# Strain normal to the plane of Al4GaIn2P7 (Imm2) as a function of biaxial strain in the (001) plane

For Al4GaIn2P7 (Imm2), the strain normal to the plane is to be brought to 0.44 %, within 0.10 %, by choice of biaxial strain in the (001) plane. Each run is a calculation with PBE in VASP 6.6.1. The set of settings for which results can be obtained is limited to -1, -0.5, +0.5 and +1 %.

Starting at +1 % gives -0.98 %.

With the value too low, the next setting is chosen on the side indicated by physics: a crystal that is stretched in a plane usually gets thinner across it. This gives +0.5 %, with the result -0.49 %.

The linear estimate from the last two runs is about -0.45 %. The next run is at the nearest setting, -0.5 %, and gives 0.49 %.

The deviation from the target 0.44 % is within the tolerance. The search ends here.